The question here is which of 11 crystals of two elements has a refractive index of 2.17, within 0.02. The refractive index is calculated one candidate at a time with r2SCAN+D3(BJ) in the unnamed code.

The band gap of each candidate is already known from earlier calculations and is listed in the table below.

<table>
<tr><th>candidate</th><th>structure</th><th>band gap (eV)</th></tr>
<tr><td>La2Se3</td><td>P-3m1</td><td>2.16</td></tr>
<tr><td>MgO</td><td>rock salt</td><td>5.84</td></tr>
<tr><td>SnO2</td><td>P4_2/nmc</td><td>1.76</td></tr>
<tr><td>GeO2</td><td>rutile</td><td>2.60</td></tr>
<tr><td>Ta2O5</td><td>Pmmn</td><td>2.86</td></tr>
<tr><td>ZrO2</td><td>P4_2/nmc</td><td>4.61</td></tr>
<tr><td>La2S3</td><td>P-3m1</td><td>2.64</td></tr>
<tr><td>TiO2</td><td>I4_1/amd</td><td>2.52</td></tr>
<tr><td>La2O3</td><td>P-3m1</td><td>4.23</td></tr>
<tr><td>AlN</td><td>wurtzite</td><td>4.96</td></tr>
<tr><td>ZnS</td><td>P6_3mc</td><td>2.81</td></tr>
</table>

For crystals of two elements, previous calculations suggest that a larger band gap usually goes together with a smaller value of the refractive index. The search made use of this trend.

1. Starting with La2S3, the refractive index comes out as 2.51.
2. This is too high, so the next candidate has a larger band gap: La2O3, with 4.23 eV. It gives 2.11.
3. This is too low, so the next candidate has a smaller band gap: Ta2O5, with 2.86 eV. It gives 2.17.

The result is within the tolerance, which means this crystal is the answer, found after three runs.